Which of 15 crystals of space group I422 has an elastic constant C11 of 479.53 GPa, within 7.00 GPa? We calculate the elastic constant C11 for one candidate at a time. Each run uses PET-OMAD-S in UPET.

For each candidate, the volume per atom is already known from previous calculations. The table collects them.

```
candidate  volume per atom (Å³)
Al4CuAu                   15.85
In4CuAg                   20.50
Na4MgAg                   28.97
Na4MgCu                   27.60
Hf4ZnSi                   18.54
Ta4BC                     13.01
AuRhPb4                   23.38
HgRhPb4                   24.53
ZnAl4Pt                   15.86
KNaAl2Te4                 29.59
Na4MgCd                   30.69
Al4CuIr                   15.00
ZnAl4Pd                   15.80
ZnAl4Cu                   15.22
PtRhPb4                   22.40
```

Earlier data on crystals of space group I422 help here. In these, the elastic constant C11 is mostly lower where the volume per atom is larger. This tells us which candidate to try. The first calculation is for Na4MgCu. It gives 19.13 GPa. Too low. We move to a smaller volume per atom and choose Ta4BC (13.01 Å³). The result is 481.97 GPa. The result is close enough to the target. This crystal is the answer.